## Screening crystals that contain aluminium for a given Young's modulus

The task is to find, among 11 crystals that contain aluminium, a crystal whose Young's modulus is 69.08 GPa within 9.00 GPa. Calculations with PBEsol in Quantum ESPRESSO treat one candidate after another.

The table lists the formation energy of every candidate, taken from earlier calculations.

```
candidate,formation energy (eV/atom)
GaAlAs2 (P3m1),-0.3653
Y2ScAlN4 (R-3m),-1.6771
CsKNaAlH6 (F-43m),-0.2839
Al4PN3 (R3m),-1.0172
BaSrNbAlO6 (F-43m),-3.0813
AlAgAs2P2 (C2),-0.0790
NaAlSi (P4/nmm),-0.0921
YAlO3 (P3m1),-3.0864
AlN (wurtzite),-1.4990
Al2InCu3O6 (C2/m),-1.7700
HfAlPd2 (P6_3/mmc),-0.8465
```

Earlier results for crystals that contain aluminium show that those with a higher formation energy mostly have a lower Young's modulus. This guides the choice among the candidates.

First comes Al2InCu3O6, whose Young's modulus is 173.73 GPa. The result is above the target. We turn to GaAlAs2, whose formation energy is higher at -0.3653 eV/atom, and obtain 101.20 GPa. To lower the result, we choose AlAgAs2P2, whose formation energy of -0.0790 eV/atom is higher. The calculation gives 72.07 GPa. Its value matches the target of 69.08 GPa within the tolerance, so this is the crystal the search looked for.